Matching a wanted volume per atom in GaInP2 (P3m1) by changing the share of Ga replaced by Al

At what share of Ga replaced by Al does GaInP2 (P3m1) reach a volume per atom of 23.534 Å³, to within 0.010 Å³? I run MACE-MPA-0 calculations in MACE to answer that. The available runs cover 0, 25, 50, 75 and 100 %, with nothing in between.

The first run, at 0 %, gives 23.747 Å³. The first run was made at an extreme of the available settings, and the value obtained was too high. Only the settings on one side therefore remain, and 25 % is taken next. It gives 23.711 Å³. The step helps but falls short, so 75 % is next. It gives 23.581 Å³. From the last two runs, a linear estimate gives about 93 %. The nearest available setting is 100 %, and there I get 23.536 Å³. That meets the target: at 100 % the value is 23.536 Å³, after four runs in all.

The table below lists all the runs I describe above, in the order I ran them.

\begin{tabular}{lr}
\hline
share replaced (\%) & volume per atom (Å³) \\
\hline
0 & 23.747 \\
25 & 23.711 \\
75 & 23.581 \\
100 & 23.536 \\
\hline
\end{tabular}